The task is to find the biaxial strain in its plane that brings the mean nearest-neighbour distance of ZnHgBr4 (single layer) to 2.7294 Å, within 0.0020 Å, with PBE calculations in CP2K 2026.2. No settings other than 0, +1.2, +2.4 and +3.6 % were accessible to the calculations.

A first calculation at 0 % gives 2.7000 Å.
Since stretching a crystal usually moves its atoms apart and the present value is too low, +2.4 % is the natural next setting. It yields 2.7187 Å.
A straight line through the last two runs reaches the target at about +3.8 %. The nearest available setting, +3.6 %, gives 2.7301 Å.
The result meets the target of 2.7294 Å within the tolerance, so the search stops here.